This search looked for the thickness of a film with (110) faces at which BN (zinc blende) had a minimum direct gap of 3.6 eV, within 0.1 eV. All runs used r2SCAN in VASP 6.6.1. The geometries came from an earlier relaxation with PBE. Runs could be carried out only at 3.8, 6.4, 9 and 11.5 Å.

The search began with a run at 6.4 Å and a result of 3.2 eV.

The value was below the target. Since a single run gave no direction, we tried 3.8 Å next, which gave 1.3 eV.

That moved away from the target, and we turned to the other side with a run at 9 Å, which gave 3.3 eV.

Going further in the same direction, we ran the calculation at 11.5 Å and obtained 3.6 eV.

The value fell within the tolerance around the target of 3.6 eV, which ended the search.